### In2Au (antifluorite): reaching a target mean nearest-neighbour distance by varying the biaxial strain in the (111) plane

Target: a mean nearest-neighbour distance of 2.825 Å for In2Au (antifluorite), within 0.001 Å. The biaxial strain in the (111) plane is varied. Runs use PET-MAD-S 1.6 in UPET. Runs are available only at 0, +1, +2 and +3 %.

The search starts at 0 %. The result is 2.847 Å.

Since the first value was too high and came from an end setting, the search can only move one way. It moves to +2 %, which gives 2.825 Å.

This is within the tolerance. The search ends.